To find the biaxial strain in the (0001) plane for which the density of NaLiTa2O4 (P-3m1) is 9.461 g/cm³ (within 0.020 g/cm³), I ran a series of PBEsol calculations in SIESTA 5.4.2. Only -0.8, 0, +0.8 and +1.6 % can be used as settings.

At 0 %, the first calculation yields 9.338 g/cm³.

The value so far is too low. Since stretching a crystal usually lowers its density, I moved to -0.8 %, which gave 9.459 g/cm³.

The value is within the tolerance, so the search was complete after two runs.